**A crystal with the wanted mean nearest-neighbour distance among crystals of three elements**

Target: a mean nearest-neighbour distance of 2.115 Å, within 0.040 Å, for one of 10 crystals of three elements. Calculations are done one at a time with PBEsol in Quantum ESPRESSO. For each candidate the table gives the mean atomic mass, which is known beforehand.

| candidate | mean atomic mass (u) |
|---|---|
| AlBN2 (C2) | 16.45 |
| Ba3Y2O6 (I4/mmm) | 62.35 |
| Ti2MnRh (P4/mmm) | 63.40 |
| Ti2CN4 (P-3m1) | 23.40 |
| HfTi2C3 (I4/mmm) | 51.71 |
| VWSi (half-Heusler) | 87.62 |
| ZnCdSe2 (P6_3mc) | 83.93 |
| TiPdSi2 (P2_1/m) | 52.61 |
| Zr2NbB6 (R-3m) | 37.80 |
| HfTi2O6 (P-3m1) | 41.14 |

Among crystals of three elements, a higher mean atomic mass mostly goes with a larger mean nearest-neighbour distance, according to earlier results. The choice follows this.

For Zr2NbB6, taken first, the mean nearest-neighbour distance is 2.028 Å. The result is below target. Next comes HfTi2O6, whose mean atomic mass is higher at 41.14 u, and it gives 2.043 Å. The result lies below the target. The next candidate therefore has a higher mean atomic mass: TiPdSi2, at 52.61 u, which gives 2.419 Å. A straight line through the last two results puts the target at a mean atomic mass of about 43.34 u. Nearest among those left is HfTi2C3 (51.71 u), which gives 2.136 Å. This is the crystal that was looked for, so the search stops here.